**Which of the crystals of three elements has the wanted volume per atom**

Goal: a volume per atom of 13.816 Å³, within 0.700 Å³, among 12 crystals of three elements. The volume per atom comes from PBEsol calculations in GPAW, one candidate at a time. Here is the mean atomic mass of each candidate, known beforehand.

| candidate | mean atomic mass (u) |
|---|---|
| LiBiTe2 (R-3m) | 117.8 |
| ScCrC2 (P6_3/mmc) | 30.2 |
| ZnCr2Se4 (spinel) | 69.3 |
| Mn2PtMo (F-43m) | 100.2 |
| Au3PS3 (R3c) | 102.6 |
| Cr3GaB4 (Pmmm) | 33.6 |
| MgSnAs2 (I-42d) | 73.2 |
| TiTaAl2 (P4/mmm) | 70.7 |
| Ti3MoSi8 (C222) | 38.7 |
| Li2MgPb (P6_3/mmc) | 61.3 |
| MnFeNi6 (Fm-3m) | 57.9 |
| Cs4Ge3S3 (Fmm2) | 84.6 |

The choice is guided by earlier results for crystals of three elements. In these, crystals with a higher mean atomic mass mostly also have a larger volume per atom. First candidate: TiTaAl2, with a volume per atom of 16.006 Å³. Since the value is too high, a lower mean atomic mass is needed. Li2MgPb has 61.3 u and gives 22.132 Å³. The result for Li2MgPb goes against the guide, so mean atomic mass cannot be the only factor. The search continues from here. Since the value is too high, a lower mean atomic mass is needed. Cr3GaB4 has 33.6 u and gives 8.593 Å³. The last two results, on a straight line, call for a mean atomic mass near 44.3 u. Ti3MoSi8 comes closest with 38.7 u and gives 13.659 Å³. The search ends with Ti3MoSi8, which gives 13.659 Å³, close enough to 13.816 Å³, after four runs.